Which of 13 crystals that contain rhodium has a mean nearest-neighbour distance of 2.615 Å, within 0.020 Å? To find out, the mean nearest-neighbour distance is calculated with MACE-MPA-0 in MACE, one candidate at a time. The mean atomic masses of all candidates are known from the start:

| candidate | structure | mean atomic mass (u) |
|---|---|---|
| RhRuO4 | P2_1/c | 44.66 |
| Rh3Ru | Cu3Au type | 102.45 |
| Rh2IrSn | I4/mmm | 129.19 |
| Co2Ni2Rh | Immm | 67.63 |
| Fe5CoRh4 | P4/m | 74.98 |
| Ag3Rh3Sb2 | P4mm | 109.48 |
| TiAlRh | P3m1 | 59.25 |
| Fe3Rh3AsP2 | Pm | 68.13 |
| FeCuRh4S8 | F-43m | 56.25 |
| CoNi3Rh | Imm2 | 67.58 |
| Cu9Pt2Rh | P4/mmm | 88.75 |
| CoRh | Amm2 | 80.92 |
| CoPt2Rh | C2/m | 138.00 |

Within crystals that contain rhodium, earlier results link a higher mean atomic mass to a larger mean nearest-neighbour distance in most cases. That link steers the choice.

We begin with RhRuO4. Its mean nearest-neighbour distance comes out as 1.975 Å.

That is too low, so the next candidate should have a higher mean atomic mass: Rh2IrSn, at 129.19 u. It gives 2.781 Å.

A straight-line estimate from the last two runs calls for a mean atomic mass of around 111.78 u. Next comes Ag3Rh3Sb2, the nearest remaining candidate at 109.48 u, which gives 2.808 Å.

Against the rule of thumb, Ag3Rh3Sb2 takes us further from the target. The mean atomic mass is evidently not the only thing that counts, and the search continues. Since the result is too high, the search turns to CoRh, whose mean atomic mass is lower at 80.92 u. Its result is 2.563 Å.

A straight line through the last two results puts the target at a mean atomic mass of about 86.98 u. Of the crystals left, Cu9Pt2Rh comes nearest, at 88.75 u, and gives 2.626 Å.

That is close enough to the target to end the search, after five runs, with this crystal.